At which pressure does the lattice parameter c of Na3TaNb2O9 (P-3m1) reach 6.750 Å, within 0.010 Å? We answer this with PBE calculations in VASP 6.6.1. The settings you can choose from are 0, 5, 10 and 15 GPa, and nothing in between can be run.

Starting at 0 GPa, we obtain 6.887 Å. So far the value is too high. Since pressure usually shortens the lattice parameters, the next run uses 5 GPa, which gives 6.828 Å. Fitting a straight line through the last two runs gives about 11.6 GPa for the target. The next run is therefore at 10 GPa, the nearest available setting, and gives 6.777 Å. The last step went the right way but not far enough, so we go on to 15 GPa. It gives 6.729 Å. The search ends without a match. The target of 6.750 Å lies between the results for 10 GPa and 15 GPa, which are neighbours among the available settings, and both miss the tolerance. Of the two, 15 GPa comes closest with 6.729 Å. Drawing a straight line between them puts the target at about 12.8 GPa.